This search looks for the biaxial strain in the (0001) plane at which the strain normal to the plane of In2AsN (P3m1) hits 0.676 % to within 0.070 %, using PBEsol as implemented in VASP 6.6.1. Runs are possible only at -1, -0.5, +0.5 and +1 %.

We start at -0.5 % and get 0.349 %.

The current result is too low. It helps to recall that a crystal that is stretched in a plane usually gets thinner across it. Following that, we moved to -1 %, with a result of 0.709 %.

This is close enough to the target of 0.676 %, and the search stops after two runs.

Interpolation between our runs puts the exact value of 0.676 % at roughly -0.954 %.